The aim here is to find the share of Pb replaced by Sn at which LaPb3 (Cu3Au type) has a shear modulus of 20.5 GPa, within 0.6 GPa. The shear modulus was calculated with PET-OMat-S in UPET. Runs could be performed only at 0, 33.3, 66.7 and 100 %.

Starting at 0 %, we obtain 17.8 GPa. Because the first run was made at an extreme setting and its value came out too low, the search can move in one direction only. With 33.3 %, the result is 18.2 GPa.

The last step went in the right direction but not far enough, so the next run goes further, to 66.7 %. It gives 20.6 GPa. This is within the tolerance, so the search is complete. Interpolation between the runs suggests that the value equals 20.5 GPa at about 65.3 %.